At which strain along [0001] under uniaxial stress does the minimum direct gap of AlAgS2 (P3m1) reach 3.093 eV, within 0.010 eV? This is answered with HSE06@PBE calculations in GPAW 26.7.0. Geometry relaxation was done separately, with PBEsol. Runs are available only at -0.75, 0, +0.75 and +1.5 %.

First run, at 0 %: 3.003 eV. Since the value is too low and a single run gives no direction, the next run is at +0.75 %. Result: 2.906 eV.

A straight line through the last two runs reaches the target at about -0.70 %. The nearest available setting, -0.75 %, gives 3.094 eV. The target is 3.093 eV, and this result is within tolerance. The search ends after three runs.